Question: for which pressure is the minimum direct gap of CS2 (rutile) equal to 2.339 eV, within 0.020 eV? I settle it with calculations at the rVV10 level in Quantum ESPRESSO 7.5. Runs are only possible at 0, 0.5, 1, 1.5 and 2 GPa.

My first calculation is at 0 GPa, and the result is 2.630 eV. Starting from the extreme setting gave a value that is too high, so I move inward to 1 GPa. The result is 2.446 eV. A straight line through the last two runs reaches the target at about 1.58 GPa. The nearest available setting is 1.5 GPa, which gives 2.385 eV. From the last two points, a straight line gives roughly 1.88 GPa. The closest setting I can use is 2 GPa, and it gives 2.329 eV. The run at 2 GPa gives 2.329 eV, which lies within the tolerance. So the answer is 2 GPa, found in four runs.

I collect all of these runs in the following table, in the order in which I made them.

| pressure (GPa) | minimum direct gap (eV) |
|---|---|
| 0 | 2.630 |
| 1 | 2.446 |
| 1.5 | 2.385 |
| 2 | 2.329 |